The task is to find the biaxial strain in the (001) plane at which the maximum zone-centre phonon frequency without LO shift of Mg2GeO4 (spinel) reaches 735 cm⁻¹, within 1 cm⁻¹, using PBEsol calculations in VASP 6.6.1. Only the settings 0, +0.75, +1.5 and +2.25 % were available for the runs.

With the setting at 0 %, the first result is 744 cm⁻¹. With the first setting already at the limit of the range and its result too high, every remaining candidate lies on one side. Next in line is +0.75 %, with a result of 734 cm⁻¹. Here the target of 735 cm⁻¹ is met within the tolerance, after two runs in total.